We searched for the biaxial strain in the (010) plane that brought the mean nearest-neighbour distance of Mg3Al2N4 (C2/c) to 1.972 Å, within 0.001 Å, using PET-MAD-S 1.6 calculations performed with UPET 0.3.1. The grid of settings comprised -2.25, -1.5, -0.75 and 0 % only.

The search began at 0 %, where the value was 1.974 Å. The result was too high. It is known that stretching a crystal usually moves its atoms apart. The search therefore moved to −1.5 %, and this run gave 1.968 Å. From the last two points, a linear estimate put the target at roughly −0.50 %. The closest setting, −0.75 %, was used next and gave 1.972 Å. This lay close enough to the target of 1.972 Å, and the search stopped after three runs.

All runs described above are listed in the table below in the order in which they were performed.

```
strain (%)  mean nearest-neighbour distance (Å)
0                                         1.974
−1.5                                      1.968
−0.75                                     1.972
```